The question is at which biaxial strain in the (010) plane the volume per atom of GaInSbAs (Pmm2) reaches 28.3 Å³, within 0.1 Å³. We answer it with LDA calculations in CP2K 2026.2. Keep in mind that the calculations are available at -1.5, -0.75, 0, +0.75 and +1.5 % and at no other settings.

A first calculation at 0 % returns 27.7 Å³.

At this point the result is too low. It is known that stretching a crystal usually gives it more volume. Following that, the next run uses +1.5 %, and the value there is 28.3 Å³.

That meets the target within the tolerance, which ends the search after two runs.